Consider AlP (zinc blende). Calculations with r2SCANh in VASP 6.6.1 are used to find the biaxial strain in the (110) plane at which its strain normal to the plane equals 0.502 %, to within 0.060 %. In this exercise the calculations can be carried out only at the settings -1, -0.5, +0.5 and +1 %, so the answer must be chosen from among these values.

The first run, at +1 %, gives −0.581 %. At this stage the value is too low. It is known that a crystal that is stretched in a plane usually gets thinner across it, and so the setting +0.5 % should bring the value closer to the target. The run gives −0.297 %. A linear estimate from the last two points puts the target at roughly −0.91 %, so the next run is at −1 %, the nearest setting we can use. It yields 0.636 %. With the target bracketed by the runs at −1 % and +0.5 %, we take −0.5 % as the next setting and find 0.312 %. The target of 0.502 % falls between the results for −1 % and −0.5 %, two neighbouring settings, and neither of these results lies within the tolerance. The nearer is −1 %, at 0.636 %. If the result changed linearly between the two settings, the target would be reached at about −0.79 %.